Calculations with PBEsol, run in the unnamed code, were set up to find the share of As replaced by N at which the bulk modulus of Ga3In2As5 (C2) reached 60.09 GPa, give or take 5.00 GPa. Only a fixed set of settings was available for the simulations: 0, 40, 60, 80 and 100 %.

The first run, at 40 %, gave 89.97 GPa.

The value was above the target, but one run gave no direction, so the next was made at 80 %, giving 132.85 GPa.

According to a linear estimate from the last two points, the target lay at about 12 %. The run at 0 %, the nearest setting, gave 58.96 GPa.

This matched 60.09 GPa closely enough, and the search was complete.